Calculations with PBEsol in VASP 6.6.1 were run for MgZn2O3 (P3m1) to find the pressure giving a lattice parameter a of 3.13 Å, within 0.01 Å. The available settings were 0, 4, 8, 12 and 16 GPa, and no runs were made at other values.

We started at 0 GPa, which gave 3.23 Å. So far the value had been too high. It is established that pressure usually shortens the lattice parameters, so 8 GPa was chosen for the next run, and it gave 3.18 Å. From the last two runs, a linear estimate placed the target near 16.0 GPa. We used the closest available setting, 16 GPa, and obtained 3.13 Å. With this result inside the tolerance, the search was complete after three runs.

The table below lists all runs described above, in the order in which they were made.

| pressure (GPa) | a (Å) |
|---|---|
| 0 | 3.23 |
| 8 | 3.18 |
| 16 | 3.13 |